The target is a density of 6.50 g/cm³ for CrC (WC type), within 0.01 g/cm³. To find the biaxial strain in the (0001) plane that gives it, runs with MACE-MPA-0 in MACE 0.3.16 were made. Calculations can only be run at -3, -2, -1 and 0 %.

The first run, at −1 %, gives 6.60 g/cm³. Because stretching a crystal usually lowers its density, a value that is too high calls for a move toward 0 %. The run there gives 6.50 g/cm³. Since the result falls within the tolerance of the target, the search ends.